### Adjustment of the in-plane stress of ZrHf2V (Imm2) by variation of biaxial strain in the (001) plane

This section determines the biaxial strain in the (001) plane required for ZrHf2V (Imm2) to reach an in-plane stress of −0.348 GPa within 0.060 GPa. All runs were performed in VASP at the PBE level. Calculations are available only at -1, -0.5, +0.5 and +1 %.

An initial calculation at −1 % resulted in −0.792 GPa. Because more stretching needs more tensile stress, a result that is too low indicates on which side the next setting lies. +0.5 % was therefore run, giving 0.386 GPa. A straight line through the last two runs reaches the target at about −0.43 %. The nearest available setting, −0.5 %, gave −0.376 GPa. This is within the tolerance of the target, and the search was ended after three runs.

The following table collects every run described in this section, ordered as they were made.

| strain (%) | in-plane stress (GPa) |
|---|---|
| −1 | −0.792 |
| 0.5 | 0.386 |
| −0.5 | −0.376 |